## A prescribed density for TaV2 (cubic Laves) and the biaxial strain in the (001) plane required to reach it

The following question is considered: at which biaxial strain in the (001) plane is a density of 10.068 g/cm³ obtained for TaV2 (cubic Laves), within 0.010 g/cm³? It is answered by calculations with PBE in the unnamed code. The settings open to calculation are restricted to 0, +1.2, +2.4 and +3.6 %.

A first calculation is made at 0 %, giving 10.355 g/cm³. The value obtained so far is too high. Since stretching a crystal usually lowers its density, the next run is made at +2.4 %, which gives 10.172 g/cm³. A linear estimate from the last two runs places the target at about +3.8 %. The run is therefore made at +3.6 %, the nearest available setting, and yields 10.062 g/cm³. Since this falls within the tolerance, the search is complete, three runs having been made.